**The mean nearest-neighbour distance of SrF2 (fluorite) as a function of pressure**

We look for the pressure that brings the mean nearest-neighbour distance of SrF2 (fluorite) to 2.466 Å, to within 0.004 Å, calculating with PBE+D4 in VASP 6.6.1. Only the settings 0, 2, 4, 6 and 8 GPa were available for the calculations.

We start at 0 GPa, which gives 2.527 Å.
The value so far is too high. Since pressure usually brings the atoms closer together, the next setting should lie on the side that corrects this, so we try 2 GPa, which gives 2.503 Å.
The straight line through the last two points meets the target at roughly 5.1 GPa. At 6 GPa, the closest available setting, the result is 2.465 Å.
With this result inside the tolerance, we can stop the search.